Which of 8 crystals with the zinc-blende structure has a mean nearest-neighbour distance of 2.400 Å, within 0.040 Å? We calculate the mean nearest-neighbour distance one candidate at a time with SevenNet-l3i5+D3(BJ) in SevenNet.

We already have the mean atomic mass for all candidates, as listed below.

| candidate | mean atomic mass (u) |
|---|---|
| ZnSe | 72.2 |
| ZnO | 40.7 |
| ZnS | 48.7 |
| PbTe | 167.4 |
| HgTe | 164.1 |
| AlN | 20.5 |
| BP | 20.9 |
| ZnTe | 96.5 |

We let earlier results for crystals with the zinc-blende structure guide the choice. In those, the ones with a higher mean atomic mass mostly have a larger mean nearest-neighbour distance. The first candidate is AlN, with a mean nearest-neighbour distance of 1.893 Å. Since the result is below the target, we pick a crystal with a higher mean atomic mass, namely ZnTe (96.5 u). It gives 2.640 Å. A linear estimate from the last two results points to a mean atomic mass near 72.1 u. Among those left, ZnSe is closest with 72.2 u, and its result is 2.453 Å. Drawing a straight line through the two latest results suggests a mean atomic mass of about 65.3 u. The closest remaining candidate is ZnS (48.7 u), which gives 2.331 Å. After four runs, the search ends without a match. Judging by the results so far and the rule that guided the search, the crystal we want should have a mean atomic mass between 48.7 u and 72.2 u, but none of the untried candidates falls in that range. The closest result came from ZnSe, at 2.453 Å.